**A search over the share of S replaced by Te for the lattice parameter a of CuInS2 (I-42d)**

The lattice parameter a of CuInS2 (I-42d) depends on the share of S replaced by Te, and the task is to find the setting at which it equals 5.69 Å within 0.04 Å. All calculations use PBEsol in SIESTA 5.4.2. The calculations are possible at the settings 0, 25, 50, 75 and 100 % and at no others.

Starting at 100 %, the calculation returns 6.20 Å. The search began at one of the two extreme settings, and the value obtained there was too high. This leaves only the settings on a single side as options, and 75 % was run next. It gave 6.03 Å. Drawing a straight line through the last two runs places the target near 25 %. The closest setting that can be used is 25 %, and there the result is 5.67 Å. With this result the target of 5.69 Å is met within the tolerance, and the search ends.